**Locating the target Debye temperature in a screen of crystals of space group Cc**

Which of 15 crystals of space group Cc has a Debye temperature of 509.33 K, within 10.00 K? We calculate the Debye temperature for one candidate at a time, with PET-OMAD-S in UPET.

The table lists the mean nearest-neighbour distance of each candidate as obtained in earlier calculations.

| candidate | mean nearest-neighbour distance (Å) |
|---|---|
| Zn2P3C2N | 1.64 |
| TiAl2WSn2 | 2.70 |
| Sr2Hf2Pb2Bi | 3.01 |
| Ga2S3 | 2.25 |
| Sr2Hf2Pb2As | 2.87 |
| NbVO5 | 1.77 |
| GaCuTeSe | 2.44 |
| In2CdSnAs3P | 2.58 |
| In2S3 | 2.46 |
| ZnWSe4 | 2.43 |
| Ga2BP3 | 2.10 |
| GaCuSeS | 2.30 |
| Al2S3 | 2.23 |
| GaInS3 | 2.29 |
| TiAlWSn3 | 2.76 |

In earlier results for crystals of space group Cc, the Debye temperature is mostly lower where the mean nearest-neighbour distance is larger. This is used to pick candidates.

Sr2Hf2Pb2As comes first and gives 176.14 K.

The result is below the target, so the next candidate has a smaller mean nearest-neighbour distance. NbVO5, at 1.77 Å, gives 522.22 K.

Since the value is too high, we pick Ga2BP3, whose mean nearest-neighbour distance is larger at 2.10 Å. The result is 514.07 K.

With the target, 509.33 K, met, this is the crystal sought. The search ends after three runs.